# Finding a target electron affinity in films with (11-20) faces

Which of 10 films with (11-20) faces has an electron affinity of 4.39 eV, within 0.04 eV? We calculate the electron affinity one candidate at a time with PBE+D3 in CP2K 2026.2. Geometries were taken from an earlier relaxation with PBEsol.

The table lists the band gap of each candidate from earlier calculations.

```
candidate         crystal structure             film  band gap (eV)
Al2PN(11-20)                    R3m            5.2 Å           0.85
SiGe2Sn(11-20)                  R3m  6.2 Å, H-capped           1.32
Ga4InSb5(11-20)                 R3m            8.8 Å           0.58
Al2GaN3(11-20)                 P3m1            7.8 Å           2.08
Zn2SeS(11-20)                  P3m1            5.8 Å           2.59
InAlN2(11-20)                  P3m1            8.3 Å           1.06
MgGeAsP(11-20)                  R3m            8.0 Å           0.40
AlInCu2O4(11-20)              P-3m1            7.7 Å           0.22
Hg2SeS(11-20)                  P3m1            4.3 Å           1.58
Al2InP3(11-20)                 P3m1            5.9 Å           0.56
```

For films with (11-20) faces, those with a larger band gap mostly have a smaller electron affinity. We use this to choose the next candidate.

We calculate Al2GaN3(11-20) first and get 3.43 eV. Since the result is too low, the next candidate has a smaller band gap: Al2PN(11-20), at 0.85 eV, giving 4.38 eV. That is the crystal we were after. The search ends.